## Search for a target density among crystals of space group Pm-3m

The aim is to find, among 9 crystals of space group Pm-3m, one with a density of 6.014 g/cm³ within 0.400 g/cm³. Candidates are calculated one after the other with PBE+D4 in VASP 6.6.1.

The following table lists the mean atomic mass of each candidate, which is already available.

<table>
<tr><th>candidate</th><th>mean atomic mass (u)</th></tr>
<tr><td>Au</td><td>197</td></tr>
<tr><td>Sr3SnO</td><td>80</td></tr>
<tr><td>LaB6</td><td>29</td></tr>
<tr><td>Ga</td><td>70</td></tr>
<tr><td>Pd3PbC</td><td>108</td></tr>
<tr><td>B</td><td>11</td></tr>
<tr><td>Ca3AsP</td><td>45</td></tr>
<tr><td>Sb</td><td>122</td></tr>
<tr><td>Ge</td><td>73</td></tr>
</table>

Since earlier results for crystals of space group Pm-3m mostly pair a higher mean atomic mass with a higher density, the candidates are chosen accordingly.

The first candidate is LaB6, with a density of 4.834 g/cm³.

Being below the target, this calls for a higher mean atomic mass. Ca3AsP, at 45 u, gives 2.534 g/cm³.

Ca3AsP does not follow the expected trend: its result moved away from the target. Other factors besides the mean atomic mass matter, and further candidates are calculated. Being below the target, this calls for a higher mean atomic mass. Ge, at 73 u, gives 6.334 g/cm³.

The crystal matches the target value 6.014 g/cm³ within the tolerance, which ends the search.